### Picking a crystal from crystals of four elements by its Debye temperature

Among 10 crystals of four elements, the search looks for one whose Debye temperature comes to 278.25 K, give or take 10.00 K, calculating candidates one by one with SevenNet-l3i5+D3(BJ) in SevenNet 0.13.0. Earlier calculations already provide the mean nearest-neighbour distance of each candidate, listed in the table below.

```
candidate            mean nearest-neighbour distance (Å)
Ba2HfTiSe6 (Fm-3m)                                2.7434
LaTaSn2O6 (C2/m)                                  2.0951
Cs2CdS2O6 (R-3m)                                  1.9114
Cs2SnI4Br2 (I4/mmm)                               3.0640
Li2TaOF5 (P3_1)                                   1.9343
InCdAgSe3 (Cm)                                    2.6036
AlGaCu2O4 (P-3m1)                                 1.8856
AlCu2BSe4 (I-4)                                   2.1988
TiSnPb2O6 (P4/mmm)                                2.1430
BaHgAsF (P4/nmm)                                  2.7534
```

The choice is guided by a trend seen in earlier results for crystals of four elements: those with a larger mean nearest-neighbour distance mostly have a lower Debye temperature.

To start with, Cs2SnI4Br2 is calculated and gives 96.33 K. The result falls short, which calls for a crystal with a smaller mean nearest-neighbour distance. The choice falls on InCdAgSe3, at 2.6036 Å, and the calculation gives 155.53 K. The value lies below the target. A smaller mean nearest-neighbour distance is needed, and AlCu2BSe4, with 2.1988 Å, gives 274.62 K. This is within the tolerance of the target value, so this crystal is the answer.